Setting the density of HfTiNb2O8 (Cmm2) by adjustment of biaxial strain in the (010) plane

The task is to determine the biaxial strain in the (010) plane at which the density of HfTiNb2O8 (Cmm2) reaches 6.146 g/cm³, within 0.020 g/cm³. This is addressed by calculations with PBEsol in SIESTA. Only the following settings can be evaluated: 0, +1.5, +3 and +4.5 %.

An initial run is made at 0 % and gives 6.440 g/cm³. With the result too high, the next setting is chosen on the side indicated by physics: stretching a crystal usually lowers its density. The run at +1.5 % returns 6.288 g/cm³. Using a linear estimate from the last two runs, the target lies at about +2.9 %. The nearest available setting, +3 %, gives 6.143 g/cm³. The result is close enough to the target, and the search stops after three runs.